## MgAl2C2 (P-3m1): setting the volume per atom by biaxial strain in the (11-20) plane

Target: a volume per atom of 11.10 Å³ ± 0.02 Å³ for MgAl2C2 (P-3m1), by adjusting the biaxial strain in the (11-20) plane. Calculations: PET-OMat-S, UPET. Only the settings -2.4, -1.6, -0.8 and 0 % are available for runs.

Starting at 0 %, the result is 11.55 Å³. The value so far is too high. Since stretching a crystal usually gives it more volume, the next setting is -1.6 %, which gives 11.25 Å³. A straight line through the two latest runs hits the target near -2.40 %, so the next run is at -2.4 %. It gives 11.11 Å³. With this result inside the tolerance, the search is complete.